### A prescribed volume per atom for Al2NiRh (P4/mmm) and the biaxial strain in the (001) plane required to reach it

The aim is to find the biaxial strain in the (001) plane that brings the volume per atom of Al2NiRh (P4/mmm) to 12.262 Å³, within 0.010 Å³. This is done by a sequence of calculations with PBEsol in VASP 6.6.1. The settings open to calculation are restricted to -3.6, -2.4, -1.2 and 0 %.

At 0 %, the first run yields 12.476 Å³. Because the current result is too high and stretching a crystal usually gives it more volume, the search proceeds to −2.4 %. The value found there is 12.313 Å³. A straight line drawn through the last two points meets the target at about −3.2 %. The next run is carried out at the nearest available setting, −3.6 %, with the result 12.257 Å³. The deviation from the target of 12.262 Å³ is within the tolerance, so the search stops here, after three runs in all.